# Which biaxial strain in the (0001) plane brings Hf5AlSiC3 (R3m) to the desired mean nearest-neighbour distance

The task was to determine the biaxial strain in the (0001) plane that brings the mean nearest-neighbour distance of Hf5AlSiC3 (R3m) to 2.4000 Å within 0.0010 Å. I used SevenNet-0 in SevenNet for this. The calculations can only be carried out at -1, 0, +1 and +2 %, so the answer is limited to these settings.

The starting point was -1 %, where the result was 2.3916 Å. It is known that stretching a crystal usually moves its atoms apart. As the value was too low, the next run used +1 %, and the result was 2.4033 Å.

A linear estimate based on the last two runs gives about +0.4 %, so I took the nearest available setting, 0 %. It gave 2.3974 Å. No setting meets the requirement. The target of 2.4000 Å lies between the results for 0 % and +1 %, which are neighbouring settings, but neither result is within the tolerance. The closer of the two is 0 %, with 2.3974 Å. A straight line between the two results reaches 2.4000 Å at about +0.4 %.